What biaxial strain in the (001) plane gives RuSe4 (C2/m) the density we want?

The question here is which biaxial strain in the (001) plane brings the density of RuSe4 (C2/m) to 6.28 g/cm³, within 0.02 g/cm³. We answer it with rev-vdW-DF2 calculations in VASP. The choice is limited to the settings that can actually be calculated, namely -1.5, 0, +1.5 and +3 %.

We start at -1.5 % and get 6.65 g/cm³. With the current value too high, we can use a simple physical fact. Stretching a crystal usually lowers its density. Following this, the search moves to 0 % and obtains 6.52 g/cm³. A straight line through the last two runs reaches the target at about +2.8 %. The nearest available setting is +3 %, which gives 6.27 g/cm³. That is close enough, and the search ends.